To find the biaxial strain in the (0001) plane at which Al2SbAs (P3m1) has a mean nearest-neighbour distance of 2.522 Å (within 0.002 Å), calculations were run with PBEsol using the unnamed code. Calculations exist at -3, -2, -1 and 0 %. Settings in between were not run.

The first setting tried is 0 %, and the result is 2.525 Å. At this point the value is too high. The search continues on the side given by the fact that stretching a crystal usually moves its atoms apart, which leads to -2 % and a result of 2.508 Å.

Since the results at -2 % and 0 % lie on either side of the target, a run is made at -1 % in between. The result is 2.516 Å. The results for -1 % and 0 % bracket the target of 2.522 Å. These are neighbouring settings, and neither gives a result inside the tolerance. The best available is 0 %, which gives 2.525 Å. Drawing a straight line between the two results, the target would be reached at about -0.3 %.